VASP 6.6.1 calculations with PBEsol guide the search. The target is a product of resistivity and mean free path of 10.756 ×10⁻¹⁶ Ω m² for YCu (CsCl type), within 0.020 ×10⁻¹⁶ Ω m². We vary the pressure. We restrict the search to the settings we can compute, which are 0, 1, 2, 3 and 4 GPa.

Run one uses 0 GPa and yields 11.140 ×10⁻¹⁶ Ω m². The first run used a setting at one end of the range and gave a value that is too high. Only settings on one side remain. The next run therefore uses 2 GPa, which gives 10.945 ×10⁻¹⁶ Ω m².

We draw a straight line through the last two results. It hits the target near 3.9 GPa. We run at 4 GPa, the closest setting, and get 10.743 ×10⁻¹⁶ Ω m². This lies within the tolerance of the target, so the search ends.